### Share of Pt replaced by Ni required for a given mean nearest-neighbour distance of TiPtGe (half-Heusler)

Question: at which share of Pt replaced by Ni does the mean nearest-neighbour distance of TiPtGe (half-Heusler) reach 2.4505 Å, within 0.0040 Å? Calculations with HISS in the unnamed code are used to answer it. For this search, runs are limited to 0, 25, 50, 75 and 100 %.

A first calculation at 50 % gives 2.4581 Å. Since the value is too high and its dependence on the setting is not yet known, a second run is made at 75 %. It gives 2.4389 Å. Between 50 % and 75 % there is no further setting, and the target of 2.4505 Å lies between their two results. Neither result is within the tolerance. The best available result is 2.4581 Å for 50 %. A straight line through both results crosses 2.4505 Å at about 60 %.